Finding a target minimum direct gap among crystals of four elements

This section describes a search among 12 crystals of four elements for a minimum direct gap of 3.95 eV, allowing 0.10 eV. Candidates are calculated one at a time with r2SCAN in VASP 6.6.1. The geometries entering these calculations come from an earlier relaxation with PBEsol.

As a guide, the following table lists the known mean atomic mass of each candidate.

| candidate | mean atomic mass (u) |
|---|---|
| CdSnPb3S5 (I4mm) | 101.3 |
| SrCaZr2O6 (Fm-3m) | 40.6 |
| BaCaSn2O6 (P4/mmm) | 51.1 |
| LaNbSn2O6 (Fm-3m) | 56.5 |
| SrHf2SnO6 (P4/mmm) | 65.9 |
| Ba2TiSnO6 (P4mm) | 53.7 |
| LaAlBi2O6 (R3) | 68.0 |
| RbInBrCl (P4mm) | 78.9 |
| Cs2SnPbCl6 (P4/m) | 80.4 |
| SrZr2PbO6 (Pmm2) | 57.3 |
| ZrCu2PbSe4 (Pm) | 92.7 |
| Zn6TeSeS4 (P3m1) | 60.6 |

For crystals of four elements, earlier results indicate that the minimum direct gap is mostly smaller where the mean atomic mass is higher. The choice of candidates follows this trend. For LaNbSn2O6, the first candidate, the calculation yields 1.53 eV. Since the value is too low, we choose SrCaZr2O6, which has a lower mean atomic mass of 40.6 u. The calculation yields 3.90 eV. This value lies within the tolerance of the target, so this crystal is the one we were looking for.